For Te (P3_121), the biaxial strain in the (0001) plane is varied until the band gap comes to 0.56 eV within 0.01 eV. Method: r2SCAN, program: GPAW. The available settings are limited to -1, -0.5, 0, +0.5 and +1 %.

At -0.5 %, 0.47 eV is obtained.
Too low, but one run does not show which way to go. At 0 %, 0.51 eV is obtained.
A straight line through the last two runs reaches the target at about +0.62 %. The nearest available setting, +0.5 %, gives 0.56 eV.
The value is within the tolerance, and the search was stopped here, after three runs.